## Finding the pressure at which TaNbC2 (P-6m2) reaches a target minimum optical phonon frequency

Target: a minimum optical phonon frequency of 157.85 cm⁻¹ for TaNbC2 (P-6m2), within 1.00 cm⁻¹. Setting to vary: pressure. Each value is calculated with PET-OMAD-S in UPET 0.3.1. The setting is limited to a fixed set. It can take 0, 5, 10 and 20 GPa, and nothing in between.

The first run is at 5 GPa. It gives 153.22 cm⁻¹.

This is too low. One run does not show which way to go. So a second run is made at 10 GPa. It gives 158.50 cm⁻¹.

The tolerance is met, and no further run is needed.

For exactly 157.85 cm⁻¹, interpolation gives a setting of about 9.38 GPa.